To find the biaxial strain in the (001) plane at which TiC (rock salt) has an in-plane stress of 4.19 GPa within 0.80 GPa, runs at several settings are calculated with GFN1-xTB in tblite. Calculations are available only at -1.6, -0.8, +0.8 and +1.6 %.

The first run, at -0.8 %, gives -4.17 GPa.

So far the value is too low. It is known that more stretching needs more tensile stress, and this points to +0.8 % as the next setting. The calculation there gives 3.83 GPa.

This meets the target of 4.19 GPa within the tolerance, which ends the search.